For ZrO2 (fluorite), the pressure is sought at which the minimum direct gap equals 3.970 eV to within 0.010 eV. The runs were made in ABINIT with PBEsol. Only the settings 0, 4, 8, 12 and 16 GPa are available for the runs.

A first run was made at 0 GPa, giving 3.768 eV. The first run used an extreme setting and gave too low a value. The search can therefore proceed in one direction only, and 8 GPa is selected next. The result is 3.872 eV. A straight line through the last two runs reaches the target at about 15.5 GPa. The nearest available setting, 16 GPa, was run next and gave 3.965 eV. This meets the target of 3.970 eV: at 16 GPa, 3.965 eV was obtained, after three runs in all.